Finding the share of Al replaced by Mn that gives AlNi (CsCl type) a wanted maximum atomic spin moment

Question: at what share of Al replaced by Mn is the maximum atomic spin moment of AlNi (CsCl type) equal to 3.222 μB, within 0.010 μB? Method: PBE calculations with Quantum ESPRESSO. Before these calculations, the structures had been relaxed with a different method, PBEsol. Only the settings 25, 50, 75 and 100 % are available for runs.

Start with 100 %: the result is 3.356 μB. The first result, taken at an end of the range, was too high. That leaves settings on one side only, so we go on with 75 %, which yields 3.354 μB. The step helped but was too short. Continuing to 50 % gives 3.217 μB. This meets the target within the tolerance, and the search ends. For exactly 3.222 μB, interpolation between the runs gives about 50.9 %.